Picking out one of the sheets that contain indium by its ionisation energy

Our goal is an ionisation energy of 5.73 eV, within 0.08 eV, among 10 sheets that contain indium. We compute the ionisation energy of one candidate after another with LDA in CP2K. From earlier calculations, each candidate has the following band gap:

```
candidate                           form  band gap (eV)
InCl3                       single layer           3.86
InSe          parallel, Se over a hollow           1.00
InTe             turned 180°, Te over Te           1.23
InBiSe3                         2 layers           0.34
InS                         single layer           1.90
In2Se3                      single layer           0.32
InI3                        single layer           1.67
In2Sb2Te3Se3                single layer           0.23
InBr3                       single layer           2.99
InSbTe2Se                   single layer           0.48
```

Earlier results for sheets that contain indium show that those with a larger band gap mostly have a higher ionisation energy. We use this to guide the choice.

First we calculate InS, which gives an ionisation energy of 6.57 eV.

That is too high, so we turn to a crystal with a smaller band gap: InSe, with 1.00 eV. It gives 5.70 eV.

The result lies within the tolerance of the target, which makes this the crystal we seek.